### Worked example: which pressure yields the wanted volume per atom for TaSbO5 (Cmmm)

Our target is a volume per atom of 15.7 Å³ for TaSbO5 (Cmmm), with a tolerance of 0.1 Å³. The quantity to vary is the pressure. Calculations are done with PET-OMAD-S in UPET. Only the settings 0, 5, 10 and 20 GPa are available for the calculations.

We begin at 0 GPa. The result is 18.6 Å³.
Physics helps here: pressure lowers the volume per atom. The current value is too high. So we move to 5 GPa. Its result is 17.8 Å³.
From the last two points, a straight line predicts the target at roughly 18.1 GPa. We choose 20 GPa, which is closest. The result is 15.7 Å³.
This is within the tolerance. The search ends here.